# Setting biaxial strain in the (100) plane to obtain a target volume per atom for Si5GeSn2 (R3m)

The question was which biaxial strain in the (100) plane gave Si5GeSn2 (R3m) a volume per atom of 24.3 Å³, within 0.1 Å³. It was answered with calculations using GFN1-xTB in tblite. Calculations could be carried out only at -1, 0, +1 and +2 %.

A first calculation was made at +1 %. The result was 24.8 Å³.
At this point the result was too high. It is known that stretching a crystal usually gives it more volume. The search therefore moved to 0 %, which gave 24.6 Å³.
Following a straight line through the last two points, the target was expected at about -1.5 %. The next run, at -1 %, gave 24.3 Å³.
With the result within the tolerance around the target of 24.3 Å³, the search was complete after three runs.